## Among crystals that contain nitrogen, one crystal with the wanted maximum zone-centre phonon frequency without LO shift

Calculations with PET-MAD-S 1.6 in UPET are used to identify which of 14 crystals that contain nitrogen reaches a maximum zone-centre phonon frequency without LO shift of 516.8 cm⁻¹, within 10.0 cm⁻¹. The candidates are treated one at a time.

For each candidate, the mean nearest-neighbour distance is already known from previous calculations:

```
candidate	structure	mean nearest-neighbour distance (Å)
TaW2CN2	P-6m2	2.20
In5Sb3PN	R3m	2.55
Ge2SnN4	R3m	1.98
ZrTi2N3	I4/mmm	2.10
Sc2Al3BN6	Cm	1.82
TaN	rock salt	2.20
Y2ScAlN4	R3m	2.28
HfTi2NbN4	P2/m	2.15
AlIn4N5	R3m	2.07
Al2GaIn5Sb2N6	Pm	2.11
AlGa4N5	I-4	1.92
Y5GaN6	Cm	2.19
GaIn5SbN5	P3m1	2.16
GeSn2N4	I-42d	1.91
```

In crystals that contain nitrogen, as earlier calculations show, a larger mean nearest-neighbour distance mostly coincides with a lower maximum zone-centre phonon frequency without LO shift. The search takes this tendency as its guide. The first candidate is GaIn5SbN5, whose maximum zone-centre phonon frequency without LO shift comes out as 664.3 cm⁻¹. Too high, then. Moving to a larger mean nearest-neighbour distance leads to Y2ScAlN4 (2.28 Å), for which the calculation returns 658.0 cm⁻¹. Since the value is too high, the next candidate should have a larger mean nearest-neighbour distance. In5Sb3PN, with 2.55 Å, gives 517.9 cm⁻¹. This crystal is therefore the one sought, and the search ends here.